KNbO3 (Amm2): adjusting the biaxial strain in the (100) plane to reach a given minimum direct gap

Using CP2K and PBEsol, we look for the biaxial strain in the (100) plane at which the calculated minimum direct gap of KNbO3 (Amm2) equals 2.963 eV, allowing a deviation of 0.030 eV. Only -1, 0, +1 and +2 % are available as settings for the runs, and any answer must be chosen from among them.

A first run at 0 % gives a value of 2.791 eV. That is below the target, but one point is not enough to know in which direction to move. A second run at -1 % gives 2.592 eV.

The linear estimate based on the last two runs is about +0.9 %. Since +1 % is the nearest setting we have, we run there and find 2.977 eV. This result is within the tolerance, which completes the search.